**The density of crystals that contain lead: a targeted search**

This page records a search among 9 crystals that contain lead for a density of 9.1 g/cm³ (tolerance 0.2 g/cm³). Each candidate was calculated individually with PBEsol as implemented in VASP 6.6.1. Each candidate is listed below together with its known mean atomic mass.

| candidate | structure | mean atomic mass (u) |
|---|---|---|
| Pb3BPO3 | P6_3/mmc | 89 |
| Mg3PbSe4 | P-43m | 74 |
| Ba3Ta2PbO9 | P-3m1 | 75 |
| Si7Pb | Cm | 50 |
| NaPb5 | P-42_1m | 176 |
| Si5Ge4PbC2 | Cm | 55 |
| SnPb4Se5 | I-4m2 | 134 |
| Ge2SnPbBi4Te10 | P1 | 144 |
| Zn5PbTe5S | P3m1 | 100 |

Within crystals that contain lead, the mean atomic mass and the density have mostly risen together in earlier results, those with a higher mean atomic mass having a higher density. The next candidate is chosen accordingly.

For Zn5PbTe5S, the first candidate, the calculated density is 5.8 g/cm³.

As the result falls short of the target, the search moves to a higher mean atomic mass. The next candidate, NaPb5 (176 u), yields 9.0 g/cm³.

This is the crystal that was looked for, and the search concludes after two runs.